# Which of the crystals of space group C2/m has the wanted minimum direct gap

We look for a minimum direct gap of 3.5 eV, within 0.1 eV, among 12 crystals of space group C2/m. Each candidate gets its own PBE calculation in VASP. For each candidate, the volume per atom is known from earlier calculations. The table shows these values.

| candidate | volume per atom (Å³) |
|---|---|
| HfSi3O8 | 9.1 |
| ZnGeO3 | 11.0 |
| GeSn3O8 | 11.9 |
| TlBiSeS | 29.2 |
| Si | 21.2 |
| Y4PClO4 | 18.1 |
| LiAu7O4 | 17.4 |
| Mg3SnO4 | 11.9 |
| V2Zn2O7 | 13.1 |
| Sc2S3 | 21.4 |
| ZnCd5S6 | 20.5 |
| Y9Sc2InN12 | 14.1 |

Among crystals of space group C2/m, those with a larger volume per atom mostly have a smaller minimum direct gap. We use this trend to choose the next candidate. The search begins with Si. The result is 0.5 eV. The result is below the target, so we pick a crystal with a smaller volume per atom. This is HfSi3O8, with 9.1 Å³. It yields 3.4 eV. HfSi3O8 gives 3.4 eV and meets the target. The search needed two runs.